This search targets a density of 16.765 g/cm³ (within 0.050 g/cm³) for PdIr (R-3m) by varying the biaxial strain in the (0001) plane. All runs use r2SCAN in VASP. For this question I was limited to -2.4, -1.2, 0, +1.2 and +2.4 %.

A first calculation at 0 % results in 17.010 g/cm³. At this point my result was too high. It is known that stretching a crystal usually lowers its density, so the next setting I chose was +2.4 %, and it yielded 16.489 g/cm³. Following a straight line through the last two runs, the target should lie near +1.1 %. The nearest available setting, +1.2 %, gives 16.747 g/cm³. This is close enough to 16.765 g/cm³ to meet the tolerance, and I stopped there.